For BAs (zinc blende), I searched for the share of B replaced by Ga that gives a volume per atom of 18.036 Å³ within 0.500 Å³, using calculations with r2SCAN in GPAW. Runs were possible only at 0, 25, 50, 75 and 100 %, so I had to choose from these values.

My first run, at 100 %, gave 22.891 Å³.

Since I had started at one end of the range and the result was too high, I could only move in one direction. I chose 50 % next, and it gave 18.038 Å³.

Because this result is within the tolerance of the target, I did not need any further runs.